Which of 15 crystals of two elements has a density of 7.27 g/cm³, within 0.20 g/cm³? To answer this, the density was calculated for one candidate at a time with AM05 in VASP.

Already available for all candidates is the mean atomic mass, as listed here.

| candidate | structure | mean atomic mass (u) |
|---|---|---|
| AlRh | CsCl type | 64.95 |
| SiGe | R-3m | 50.36 |
| TlF | rock salt | 111.69 |
| ScRu | CsCl type | 73.01 |
| NiCu | P2/m | 61.12 |
| Mg3Au | P-6m2 | 67.47 |
| MoSn2 | P6_222 | 111.12 |
| NbN | Cm | 53.46 |
| HfTa | P4/mmm | 179.72 |
| MoC | rock salt | 53.98 |
| In3Fe | P4_2/mnm | 100.08 |
| HfNb3 | P4/mmm | 114.30 |
| SiGe7 | P-43m | 67.06 |
| ScCo | CsCl type | 51.94 |
| WTe2 | Pa-3 | 146.35 |

The choice of candidates was guided by earlier results for crystals of two elements, in which those with a higher mean atomic mass mostly show a higher density.

The search opens with Mg3Au, whose density comes out at 5.48 g/cm³. Since the value is below the target, the next choice is In3Fe, whose mean atomic mass is higher at 100.08 u. The result is 8.15 g/cm³. The value lies above the target. The search therefore moves to ScRu, whose mean atomic mass of 73.01 u is lower, and obtains 7.63 g/cm³. At the end of the search, no candidate matched. The results so far, combined with the rule that guided the selection, narrow the expected mean atomic mass to values between 67.47 u and 73.01 u. No candidate left untried falls within these bounds. The closest result, 7.63 g/cm³, was obtained for ScRu over three runs in total.